The candidates are 14 crystals that contain silicon, and the target is a minimum optical phonon frequency of 181.1 cm⁻¹, within 6.0 cm⁻¹. Calculations with PBEsol in VASP 6.6.1 treat them one at a time.

The table below lists the bulk modulus of every candidate, taken from earlier calculations.

| candidate | structure | bulk modulus (GPa) |
|---|---|---|
| LiCdAgSiSe4 | I-4 | 45.64 |
| SiGeO4 | I4_1md | 258.91 |
| SnSiO4 | I4_1/amd | 206.51 |
| LaZnSi | P6_3/mmc | 84.30 |
| Si4GePbN8 | F-43m | 247.23 |
| Cr6InSi | Pm-3 | 214.50 |
| NiPtSiGe | Pmm2 | 171.69 |
| Nb2NiSi2 | Immm | 215.28 |
| HfSi2C3 | Cmc2_1 | 198.39 |
| MnFe2Si | Heusler | 265.11 |
| HfSiO4 | I4_1/amd | 234.86 |
| ZrHfSi2O8 | I-4m2 | 227.78 |
| PtIrSi2 | Pmc2_1 | 219.55 |
| CoSi | P2_13 | 242.08 |

For crystals that contain silicon, earlier results link a higher bulk modulus with a higher minimum optical phonon frequency in most cases, which indicates where to look next.

The first candidate is LaZnSi, with a minimum optical phonon frequency of 102.2 cm⁻¹.

The next candidate, NiPtSiGe, has a higher bulk modulus of 171.69 GPa, chosen because the last result was too low. Its result is 126.3 cm⁻¹.

A value that is too low calls for a higher bulk modulus, so HfSiO4, whose bulk modulus is 234.86 GPa, is calculated next, giving 135.6 cm⁻¹.

Since the result falls short of the target, the next choice is MnFe2Si, whose bulk modulus of 265.11 GPa is higher. It yields 252.1 cm⁻¹.

A linear estimate from the last two results places the target near a bulk modulus of 246.67 GPa. The closest remaining candidate is Si4GePbN8 (247.23 GPa), which yields 167.0 cm⁻¹.

The value is too low, which points to a higher bulk modulus. The next candidate, SiGeO4 at 258.91 GPa, gives 185.1 cm⁻¹.

This crystal meets the target of 181.1 cm⁻¹, so the search ends after six runs.